**The mean nearest-neighbour distance of YB3O6 (Ibam) as a function of biaxial strain in the (100) plane**

For YB3O6 (Ibam), we seek the biaxial strain in the (100) plane giving a mean nearest-neighbour distance of 1.472 Å, with a tolerance of 0.002 Å, from PBEsol calculations carried out in the unnamed code. Calculations are available only at -2.4, -1.2, 0, +1.2 and +2.4 %.

The calculation at −1.2 %, the starting point, gives 1.468 Å. The value so far is too low. Since stretching a crystal usually moves its atoms apart, the next run used 0 %, which gave 1.477 Å. Neither −1.2 % nor 0 % reaches 1.472 Å within the tolerance, although the two neighbouring settings bracket it. A linear fit through both results gives about −0.7 %. The best available setting is −1.2 %, with 1.468 Å.